Here we search for a longitudinal speed of sound of 3.5 km/s, within 0.1 km/s, among 11 crystals that contain tin. Candidates are calculated one at a time with PET-OMAD-S in UPET 0.3.1.

The following table shows the volume per atom for all candidates, known from earlier calculations.

| candidate | structure | volume per atom (Å³) |
|---|---|---|
| Lu3In2Pt3Sn | Amm2 | 20.3 |
| Hf2Sn2TeS7 | Cm | 23.8 |
| SiSn3C4 | P-43m | 14.3 |
| ZnSnP2 | I-42d | 22.3 |
| CaSnO3 | cubic perovskite | 13.0 |
| Si5Sn | Imm2 | 22.0 |
| Ta6SnSb | Pm-3 | 18.0 |
| CdSnSe2 | R3m | 28.4 |
| GeSnSe4 | I-4 | 28.1 |
| Si5GeSn2 | P1 | 23.5 |
| Mg2Cu2SnSb | P-4m2 | 19.4 |

For crystals that contain tin, a larger volume per atom mostly goes with a lower longitudinal speed of sound, according to earlier results. This helps us decide which candidate to try.

Starting with SiSn3C4, we get a longitudinal speed of sound of 6.5 km/s. The result is above the target. We therefore pick a crystal with a larger volume per atom, Hf2Sn2TeS7 (23.8 Å³), and get 3.5 km/s. The result is within the tolerance, and this crystal is the one the search was after.